Here are 11 crystals of space group I-42m. We want one whose minimum direct gap comes to 3.6 eV, within 0.2 eV. Candidates are calculated one after another with HSE06 in the unnamed plane-wave code. The geometries used here were relaxed in advance with r2SCAN.

Before any calculation, the mean atomic mass of every candidate is at hand:

| candidate | mean atomic mass (u) |
|---|---|
| MgCu2SnSe4 | 73.25 |
| LaYGa2O6 | 46.33 |
| LiGa2CuTe4 | 90.04 |
| LaScGa2O6 | 41.93 |
| BaNa2SiTe4 | 90.22 |
| LaGa2BiO6 | 58.33 |
| ZnGa2GeN4 | 41.69 |
| Be2AlCuS4 | 29.60 |
| ZnGa2SiN4 | 36.12 |
| NaGa2CuTe4 | 92.05 |
| ZnGa2SnN4 | 47.45 |

Past calculations on crystals of space group I-42m point to a trend. A higher mean atomic mass mostly comes with a smaller minimum direct gap. This guides the choice of candidates.

1. The search opens with LiGa2CuTe4. Its minimum direct gap is 1.0 eV.
2. The result falls short. We turn to a crystal with a lower mean atomic mass: ZnGa2SnN4, at 47.45 u. Its result is 1.9 eV.
3. This is below the target. A candidate with a lower mean atomic mass should help, and Be2AlCuS4 has one, at 29.60 u. Its result is 3.5 eV.

It lies within the tolerance, so this is the crystal that was sought. The search took three runs.